Which of the crystals of space group C222_1 meets a set band gap

Target: a band gap of 3.5 eV, within 0.1 eV, from a pool of 10 crystals of space group C222_1. Each run covers one candidate, using PBEsol in GPAW. Known values of the formation energy, taken from earlier calculations, are given for all candidates in the table.

| candidate | formation energy (eV/atom) |
|---|---|
| Al3AsP2 | -0.5261 |
| K4ZnSb2 | -0.4020 |
| AlIn2As3 | -0.2770 |
| K4ZnAs2 | -0.4081 |
| K4ZnBi2 | -0.3472 |
| Y3TaO7 | -3.4990 |
| K4ZnP2 | -0.3661 |
| BaCaSi4 | -0.3843 |
| TaAl3O7 | -2.6142 |
| CsLaSi4 | -0.1683 |

Guiding the search is a trend seen earlier in crystals of space group C222_1, whose members with a higher formation energy mostly show a smaller band gap.

1. First up is K4ZnAs2: 0.9 eV.
2. Below target, so we choose a lower formation energy. TaAl3O7 (-2.6142 eV/atom) gives 2.9 eV.
3. A straight line through the last two results puts the target at a formation energy of about -3.2760 eV/atom. Of the candidates left, Y3TaO7 comes nearest with -3.4990 eV/atom, and it gives 3.5 eV.

With this result, the crystal that was looked for is found after three runs.